**Finding the shear strain between [001] and [110] at which CdTe (zinc blende) has the desired minimum direct gap**

This search concerns CdTe (zinc blende): which shear strain between [001] and [110] brings its minimum direct gap to 1.077 eV, within 0.006 eV? Each run is a calculation with r2SCAN in VASP. Runs can be carried out at the following settings only: 0, +1.5, +3 and +4.5 %.

Starting at 0 %, the result is 1.156 eV. Since the first run was made at an extreme setting and returned a value that was too high, the search can continue in one direction only. The next run used +3 % and gave 1.075 eV. This value meets the tolerance, and no further runs are needed. By interpolation between the runs, the exact value of 1.077 eV corresponds to about +2.93 %.